For Sn2SeS3 (P3m1), we search for the biaxial strain in the (0001) plane that gives an in-plane stress of 1.2 GPa, within 0.3 GPa, using PBE+D3(BJ) as implemented in VASP. We compute this quantity only at -2, -1, +1 and +2 %.

We start at +2 % and obtain 2.6 GPa.

Because more stretching needs more tensile stress and the present value is too high, we choose -1 % as the next setting. It gives -1.5 GPa.

A linear estimate from the last two runs puts the target near +1.0 %, so we run at +1 %, the closest available setting, and obtain 1.3 GPa.

This result lies within the tolerance, and the search ends.